Target strain normal to the plane of NiO2 (P-3m1) and the corresponding biaxial strain in the (0001) plane

A strain normal to the plane of 0.93 %, within 0.09 %, was sought for NiO2 (P-3m1) by varying the biaxial strain in the (0001) plane. All runs were performed with PBE+D3(BJ) in VASP. Results can be obtained at -1, -0.5, +0.5 and +1 %, and at no other settings.

Initially, a value of −0.97 % was obtained at +1 %. Because a crystal that is stretched in a plane usually gets thinner across it, a value that is too low indicates on which side the next setting should lie. Accordingly, −0.5 % was tried, with a result of 0.43 %. According to a straight line through the two latest results, the target lies at about −1.04 %. At −1 %, the nearest possible setting, 0.90 % was obtained. At −1 %, the result of 0.90 % satisfies the target of 0.93 %, so that three runs sufficed.